### Finding the biaxial strain in its plane at which Al2SeS (single layer) reaches a given film height

We want to find the biaxial strain in its plane that brings the film height of Al2SeS (single layer) to 4.86 Å, with a tolerance of 0.01 Å, using PBEsol calculations in VASP. Only the settings -1.5, -0.75, 0, +0.75 and +1.5 % are open to calculation, so the search proceeds over this list alone.

We begin at 0 % and obtain 4.84 Å.

The result falls short of the target. To learn which way to go, we add a run at -0.75 %, which yields 4.86 Å. Since this is close enough to the target of 4.86 Å, no further runs are needed.